### YB2 (P6/mmm): determination of the thickness of a film with (11-20) faces required for a specified mean nearest-neighbour distance

The aim is to establish, by PET-OMat-S calculations in UPET 0.3.1, the thickness of a film with (11-20) faces at which the mean nearest-neighbour distance of YB2 (P6/mmm) equals 2.0648 Å to within 0.0060 Å. Runs are limited to 6.5, 8.2, 9.8 and 11.5 Å, and no intermediate settings are available.

At 8.2 Å the result is 2.0431 Å. That is too low. To establish the direction, a second run at 6.5 Å was made, giving 1.9404 Å. That moved away from the target, so we went the other way, to 11.5 Å, which gives 2.0659 Å. The result is within tolerance of the target of 2.0648 Å, and the search closes here.